The runs below search 11 crystals that contain tin for one whose mean nearest-neighbour distance is 2.75 Å, allowing 0.04 Å either way. Each run covers one candidate and uses PBE in GPAW.

Each candidate's mean atomic mass was available from the start and is listed below.

```json
[
  {"candidate": "CdSnTeSe (R3m)", "mean atomic mass (u)": 109.42},
  {"candidate": "Si5SnC6 (R3)", "mean atomic mass (u)": 27.60},
  {"candidate": "Si3SnO8 (P3m1)", "mean atomic mass (u)": 27.58},
  {"candidate": "Ge7Sn3 (Cm)", "mean atomic mass (u)": 86.45},
  {"candidate": "Mg4SiSn3As8 (P3m1)", "mean atomic mass (u)": 67.55},
  {"candidate": "ZnAg2SnS4 (I-42m)", "mean atomic mass (u)": 66.01},
  {"candidate": "MgGeSn2N4 (C2)", "mean atomic mass (u)": 48.80},
  {"candidate": "Mn5Sn3 (P6_3/mcm)", "mean atomic mass (u)": 78.85},
  {"candidate": "LiAlSn2P4 (I-4)", "mean atomic mass (u)": 49.40},
  {"candidate": "Si3Sn (P2_1/m)", "mean atomic mass (u)": 50.74},
  {"candidate": "LaCeCu2Sn2 (P-3m1)", "mean atomic mass (u)": 107.26}
]
```

For crystals that contain tin, the mean atomic mass and the mean nearest-neighbour distance have mostly risen together in earlier results. Those with a higher mean atomic mass tend to have a larger mean nearest-neighbour distance, and this guides the choice.

The first candidate is ZnAg2SnS4, and its mean nearest-neighbour distance comes out as 2.44 Å. That is below the target. The next candidate therefore has a higher mean atomic mass: Ge7Sn3, at 86.45 u, which gives 2.56 Å. Too low, so the next choice is LaCeCu2Sn2, whose mean atomic mass is higher (107.26 u). The result is 2.87 Å. This search did not find a matching crystal in three runs. Its results, read together with the search rule, place the wanted mean atomic mass between 86.45 u and 107.26 u. No untried candidate has a mean atomic mass within those bounds. The closest value obtained was 2.87 Å, for LaCeCu2Sn2.